Goal: a volume per atom of 13.04 Å³ for KLiH2O2 (Pm), within 0.02 Å³, by choice of biaxial strain in the (100) plane. The runs are done with SevenNet-l3i5 in SevenNet 0.13.0. The choice of settings is limited to -3, -2, -1 and 0 %.

Starting at 0 % gives 13.34 Å³. It is known that stretching a crystal usually gives it more volume. The value so far is too high, so the next run uses -1 %, with a result of 13.18 Å³.

From the last two runs, a linear estimate gives roughly -1.9 %. The nearest setting is -2 %, with a result of 13.03 Å³. The value is close enough to the target, so the search ends after three runs.

The table gives each of these runs in the order in which they were carried out.

| strain (%) | volume per atom (Å³) |
|---|---|
| 0 | 13.34 |
| -1 | 13.18 |
| -2 | 13.03 |